Which of 11 crystals that contain germanium has a bulk modulus of 202 GPa, within 5 GPa? Candidates are calculated one after another with PBE, run in VASP 6.6.1. Values of mean nearest-neighbour distance from earlier calculations are given for each candidate in the table below.

| candidate | structure | mean nearest-neighbour distance (Å) |
|---|---|---|
| Mg3GeO4 | Cmmm | 2.155 |
| Si2GeSn | P-4m2 | 2.497 |
| Ta4GeC3 | P-43m | 2.163 |
| Ge3Pb | Cmcm | 2.558 |
| Si3Ge | P-4m2 | 2.386 |
| GeSn | C2/m | 2.781 |
| Ti3NiPt2Ge3 | I-4m2 | 2.529 |
| Sc3GaGe | Pm-3m | 2.717 |
| GeSn | wurtzite | 2.686 |
| HfGeO4 | Pc | 1.886 |
| MgGeSn2O6 | R3 | 2.095 |

The choice was guided by earlier results for crystals that contain germanium: where the mean nearest-neighbour distance is larger, the bulk modulus is mostly lower. First candidate: Sc3GaGe. Result: 58 GPa. Since the last value falls short of the target, a candidate with a smaller mean nearest-neighbour distance is chosen. HfGeO4 (1.886 Å) gives 199 GPa. This crystal meets the target. The search was completed in two runs.